For AgHgAsS3 (Cc), the biaxial strain in the (010) plane giving a minimum direct gap of 1.58 eV, with a tolerance of 0.01 eV, was searched for. The calculations were carried out at the r2SCAN level using GPAW. For this search, computations are limited to the settings -1.6, -0.8, 0, +0.8 and +1.6 %.

Initially, −0.8 % was used, and 1.52 eV was obtained. The first value lies below the target. To establish which way to proceed, a second run was carried out at −1.6 %. The result was 1.46 eV. Drawing a straight line through the last two points yields about 0.00 % for the target. The next run was therefore performed at 0 %, giving 1.58 eV. The tolerance is met, and the search is concluded with three runs in total.